The question was which of 12 crystals of two elements would reach a minimum direct gap of 3.71 eV, to within 0.30 eV. To answer it, the minimum direct gap was calculated for one candidate after another with GLLB-SC, using GPAW. The crystal structures used here had been relaxed beforehand with PBEsol.

The known mean atomic mass of the candidates is listed in the next table.

| candidate | structure | mean atomic mass (u) |
|---|---|---|
| PbH2 | Pnma | 70 |
| ZnO | zinc blende | 41 |
| MgCl2 | rutile | 32 |
| Si3P4 | P31c | 30 |
| TeSe5 | C2 | 87 |
| CuCl | zinc blende | 49 |
| TiO2 | rutile | 27 |
| NaS | P-62m | 28 |
| BeS | wurtzite | 21 |
| SiO2 | I4/mmm | 20 |
| Na3Sb | P6_3/mmc | 48 |
| InF3 | R-3c | 43 |

Earlier results showed a trend for crystals of two elements: those with a higher mean atomic mass mostly had a smaller minimum direct gap. This guided which candidate was tried.

First, Si3P4 was calculated, giving a minimum direct gap of 1.55 eV. Since the result was below the target, I moved to a lower mean atomic mass and took SiO2 (20 u). This gave 10.07 eV. A straight line through the last two results put the target at a mean atomic mass of about 27 u. Of the remaining candidates, TiO2 came closest, with 27 u, and it gave 3.82 eV. Since this was close enough to 3.71 eV, this crystal was the one looked for and the search ended after three runs.